## Matching a target Debye temperature among crystals of three elements

The search covers 15 crystals of three elements. The goal is a Debye temperature of 308.82 K, within 20.00 K. Each candidate is calculated in turn with r2SCAN in the unnamed plane-wave code.

Earlier calculations give the mean nearest-neighbour distance for each candidate. They are listed below.

```
candidate	structure	mean nearest-neighbour distance (Å)
BaSrO2	P-6m2	2.6340
YSc4N5	Immm	2.2494
Nb3Al2W3	R32	2.6070
LuAl3O6	R3	1.8966
Y2InCu	P4/mmm	3.1531
KTaO3	cubic perovskite	2.1578
ThLuAl6	P-6m2	2.8250
Cd3HgTe4	P-43m	2.8398
La5As4P	Immm	3.0761
YGaO3	P6_3cm	1.9874
HfSF2	P4/mmm	2.1545
AgPO3	Fd-3m	1.8530
Nb6CoRh	Pm-3	2.6138
Li8TiO6	P6_3cm	1.8972
Ta2NbN3	R32	2.2206
```

For crystals of three elements, earlier results link mean nearest-neighbour distance and Debye temperature. A larger mean nearest-neighbour distance usually comes with a lower Debye temperature. The next candidate is chosen on this basis. The first calculation, for Cd3HgTe4, gives 153.71 K. That is too low. The next candidate has a smaller mean nearest-neighbour distance. It is Nb3Al2W3, at 2.6070 Å, and it gives 369.70 K. The linear estimate from the last two results is a mean nearest-neighbour distance of about 2.6726 Å. Among the remaining candidates, BaSrO2 is nearest, with 2.6340 Å. The result is 323.06 K. This crystal matches the target. The search ends after three runs.